The question here is at which biaxial strain in the (100) plane the volume per atom of Sr2TiNbO6 (P4/mmm) reaches 12.5 Å³, within 0.1 Å³. We answer it with PET-OMAD-S calculations in UPET. The available settings are limited to 0, +1.5, +3 and +4.5 %.

Starting at +3 %, the result is 13.0 Å³. Our current value is too high, and stretching a crystal usually gives it more volume. The search therefore moves to 0 %, which gives 12.4 Å³. The result is close enough to the target, so we are done after two runs.